# Setting the pressure to obtain a given mean nearest-neighbour distance for CaCdHg6S8 (P-42m)

Calculations with SevenNet-0 in SevenNet locate the pressure at which the mean nearest-neighbour distance of CaCdHg6S8 (P-42m) comes to 2.5716 Å, accepting a deviation of 0.0050 Å. We compute this quantity only at 0, 2, 4 and 8 GPa.

At 0 GPa, the calculation yields 2.6055 Å. So far the value is too high. The known trend that pressure usually brings the atoms closer together points toward 4 GPa, and the run there produces 2.5427 Å.

A straight line through the last two runs reaches the target at about 2.2 GPa. The nearest available setting, 2 GPa, gives 2.5706 Å. We reach the target at 2 GPa, where the calculation gives 2.5706 Å.